Calculations with PBE+D3(BJ) in VASP were used to find at which pressure the mean nearest-neighbour distance of MgSnO2 (P4mm) came to 2.0378 Å, within 0.0009 Å. Runs were possible only at 0, 2, 4 and 6 GPa.

A first run was made at 4 GPa, giving 2.0426 Å. The value so far was too high. Since pressure usually brings the atoms closer together, the next run used 6 GPa, which gave 2.0378 Å. This met the target within the tolerance. In all, two runs were made.